Finding the thickness of a film with (110) faces that gives CdTe (zinc blende) a chosen band gap

The task is to find the thickness of a film with (110) faces at which the band gap of CdTe (zinc blende) reaches 1.49 eV, within 0.03 eV. Calculations with revPBE+D3(BJ) in VASP answer it. Relaxation of the structures was done first, with PBE. Only 4.7, 7, 9.4 and 11.7 Å can be used. Other settings are not available for runs.

First run: at 7 Å, the value is 1.55 eV. The value is above the target. One run does not show which way to go. So a second run is made at 11.7 Å, giving 1.34 eV.

The target lies between the results at 7 Å and 11.7 Å. The next run is at 9.4 Å, between them. It gives 1.48 eV. That is close enough to 1.49 eV. No further runs are needed.